Transverse speed of sound of MgZnAl4O8 (F-43m) versus share of Al replaced by Sc: search for a target value

The aim is to find the share of Al replaced by Sc at which the transverse speed of sound of MgZnAl4O8 (F-43m) reaches 4.29 km/s, within 0.02 km/s. Calculations with SevenNet-l3i5 in SevenNet are used. Only the settings 25, 50, 75 and 100 % are accessible to the calculations.

At 100 %, the first run yields 4.19 km/s.
With the value of the first run too low at the extreme setting, the search can proceed in one direction only. It continues with 75 %, giving 4.30 km/s.
This is within tolerance of the target, 4.29 km/s, and the search ends after two runs.
Between the runs, the interpolated setting for exactly 4.29 km/s is about 77.3 %.